### A Drude plasma energy to order: picking from crystals that contain molybdenum

Among 15 crystals that contain molybdenum, we look for one whose Drude plasma energy is 7.81 eV, give or take 0.20 eV, using PBEsol in VASP to calculate one candidate after another.

Each candidate's Fermi velocity has been calculated before. The values are as follows.

<table>
<tr><th>candidate</th><th>structure</th><th>mean Fermi velocity (×10⁵ m/s)</th></tr>
<tr><td>Mo2AsP</td><td>P-6m2</td><td>5.77</td></tr>
<tr><td>TaMo3</td><td>R-3m</td><td>7.52</td></tr>
<tr><td>RuMo</td><td>WC type</td><td>5.08</td></tr>
<tr><td>WMoSi</td><td>R3m</td><td>3.88</td></tr>
<tr><td>WMoGe</td><td>R3m</td><td>3.40</td></tr>
<tr><td>HfMoN</td><td>P3m1</td><td>5.85</td></tr>
<tr><td>WMoSiGe</td><td>P3m1</td><td>4.20</td></tr>
<tr><td>TiMo</td><td>P2_1/m</td><td>3.30</td></tr>
<tr><td>NbVMo2</td><td>P4/mmm</td><td>6.83</td></tr>
<tr><td>AlCu2Mo</td><td>F-43m</td><td>2.38</td></tr>
<tr><td>PtMo</td><td>Pmma</td><td>3.78</td></tr>
<tr><td>MoB</td><td>Cmcm</td><td>5.86</td></tr>
<tr><td>NbMoSiC</td><td>P3m1</td><td>2.75</td></tr>
<tr><td>W3Mo</td><td>Cmmm</td><td>7.36</td></tr>
<tr><td>TiMoSi</td><td>P3m1</td><td>3.11</td></tr>
</table>

A pattern from earlier results for crystals that contain molybdenum helps here: those whose Fermi velocity is higher mostly have a Drude plasma energy that is higher.

The search starts with NbMoSiC, whose Drude plasma energy turns out to be 3.65 eV.

The value falls short, which calls for a higher Fermi velocity. Next comes W3Mo, with 7.36 ×10⁵ m/s, and it yields 7.81 eV.

This time the value, 7.81 eV for W3Mo, lies within tolerance, so the search stops after two runs.